Question: which of 9 crystals of four elements has a maximum zone-centre phonon frequency without LO shift of 732 cm⁻¹, within 20 cm⁻¹? Method: MACE-MPA-0 in MACE, one candidate per run.

Earlier calculations provide these values of the volume per atom:

| candidate | volume per atom (Å³) |
|---|---|
| Hf2Al3C2N3 (Imm2) | 10.4 |
| KLaTi2O6 (Fm-3m) | 12.1 |
| Sc2AlInN4 (P3m1) | 13.9 |
| Zn4Te2SeS (Pmm2) | 25.8 |
| Y2SiSnO7 (Cm) | 14.8 |
| Ti3CoRuMo (P4mm) | 14.5 |
| Ba2SrTi3O9 (Amm2) | 13.1 |
| V2CoRuSi2 (Pmn2_1) | 12.9 |
| NiPd2IrGe4 (Pm) | 15.7 |

Among crystals of four elements, those with a larger volume per atom mostly have a lower maximum zone-centre phonon frequency without LO shift. The search uses this as a guide. The first run is for V2CoRuSi2. Its maximum zone-centre phonon frequency without LO shift is 425 cm⁻¹. The value falls short. Moving to a smaller volume per atom, the next candidate is Hf2Al3C2N3 (10.4 Å³). It gives 723 cm⁻¹. The search ends with this crystal, after two runs. Its result is within the tolerance.